We determine, with PET-OMAD-S in UPET, the biaxial strain in the (10-10) plane at which B (R-3m) attains a volume per atom of 6.86 Å³ to within 0.02 Å³. The accessible settings are restricted to -2.4, -1.6, -0.8 and 0 %.

At 0 %, the result is 7.17 Å³.

The current value is too high, and stretching a crystal usually gives it more volume. The search therefore moves to -0.8 %, with 7.06 Å³.

A straight line through the last two runs reaches the target at about -2.25 %. The nearest available setting, -2.4 %, gives 6.85 Å³.

This meets the target of 6.86 Å³ within tolerance, ending the search after three runs.